For NaTaO3 (cubic perovskite), we want to find the shear strain between [110] and [001] at which the band gap comes to 2.128 eV, within 0.004 eV. We answer this with calculations using LDA in VASP 6.6.1. It helps to know from the start that runs are possible only at 0, +1.5, +3 and +4.5 % and at no setting in between.

As a starting point we choose 0 %, and the calculation gives 2.215 eV. A value that is too high at an extreme setting narrows the search a good deal: only the settings on one side are left. Following this, we move on to +3 %. The calculation gives 2.165 eV.

A linear estimate from the last two runs puts the target at about +5.2 %. The nearest setting we can use is +4.5 %, which gives 2.131 eV. We have reached 2.128 eV within the tolerance, and the search ends here.